Objective: find the biaxial strain in the (001) plane at which the effective electron mass of HfTi3O8 (Pm) reaches 1.256 mₑ, within 0.070 mₑ. Method: PBEsol calculations in VASP. The set of permitted settings is -2, -1, 0, +1 and +2 %. Runs outside this set are not possible.

Run 1 at 0 %: 1.676 mₑ. The result is above the target. A second run at -1 % is needed to see which way to go, and it gives 1.868 mₑ.

By a linear estimate, the target lies at about +2.2 %. Running at the nearest available setting, +2 %, gives 1.071 mₑ. From a straight line through the two latest results, the target falls at roughly +1.3 %. The closest available setting is +1 %. It yields 1.399 mₑ. The results for the adjacent settings +1 % and +2 % enclose 1.256 mₑ, yet each lies outside the tolerance. The closest result belongs to +1 % and amounts to 1.399 mₑ. Joining the two results by a straight line gives an estimate of about +1.4 % for the target.

Runs described above, in the order in which they were made:

| strain (%) | electron mass (mₑ) |
|---|---|
| 0 | 1.676 |
| -1 | 1.868 |
| 2 | 1.071 |
| 1 | 1.399 |